Which of 14 crystals of three elements gives a mean nearest-neighbour distance of 2.800 Å? We accept results within 0.030 Å. Calculations use rMS-RPBEl in VASP 6.6.1, one candidate at a time. Known values of mean atomic mass for the candidates:

| candidate | structure | mean atomic mass (u) |
|---|---|---|
| CdHgO2 | P4/mmm | 86 |
| Ti3Co4Cu | R-3m | 55 |
| ZrTaC2 | P-3m1 | 74 |
| Sc3InN | Pm-3m | 53 |
| CaPbF4 | P4/mmm | 54 |
| AgInTe2 | I-42d | 119 |
| AgBS2 | I-42d | 46 |
| Ti2TaC3 | Immm | 52 |
| BaPtSi3 | I4mm | 83 |
| Si4GeC3 | P-43m | 28 |
| Cd3HgO4 | Pm-3m | 75 |
| PdPtSe4 | P2_1/c | 103 |
| MgZnS2 | P3m1 | 38 |
| Sr3ZnO | Pm-3m | 69 |

We pick candidates using earlier results for crystals of three elements. In that group, mean atomic masses and mean nearest-neighbour distances mostly rise together.

The first candidate is Ti2TaC3. Its mean nearest-neighbour distance comes out as 2.181 Å.

This is too low. So we pick a crystal with a higher mean atomic mass: PdPtSe4, at 103 u. It gives 2.546 Å.

The result is below the target. The next candidate should have a higher mean atomic mass. We take AgInTe2, whose mean atomic mass is 119 u, and get 2.801 Å.

This crystal meets the target of 2.800 Å within the tolerance. We stop here, after three runs.